The following question is considered: at which pressure is a lattice parameter a of 3.2285 Å obtained for TiSnC2 (R-3m), within 0.0010 Å? It is answered by calculations with SevenNet-l3i5 in SevenNet 0.13.0. The settings open to calculation are restricted to 0, 1.5, 3 and 6 GPa.

The search is begun at 3 GPa, where 3.2159 Å is obtained.

The value obtained so far is too low. Since pressure usually shortens the lattice parameters, the next run is made at 1.5 GPa, which gives 3.2224 Å.

From a straight line through the two most recent results, the target is expected at about 0.1 GPa. At 0 GPa, the closest setting available, 3.2290 Å is obtained.

Since this falls within the tolerance, the search is complete, three runs having been made.